## On the strain along [100] under uniaxial stress required for a chosen mean nearest-neighbour distance in Cd2Ge2AsP3 (C2)

At which strain along [100] under uniaxial stress does the mean nearest-neighbour distance of Cd2Ge2AsP3 (C2) come to 2.3941 Å, within 0.0008 Å? This question is addressed by PBEsol calculations performed with the unnamed plane-wave code. Runs are available exclusively at -2, -1, 0, +1 and +2 %, and no intermediate settings were examined.

The search begins at 0 %, where the value is 2.3982 Å.

The present value is too high. Because stretching a crystal usually moves its atoms apart, the appropriate next setting is -1 %, and this yields 2.3941 Å. The result agrees with 2.3941 Å to within the tolerance, so the search ends here, after two runs in total.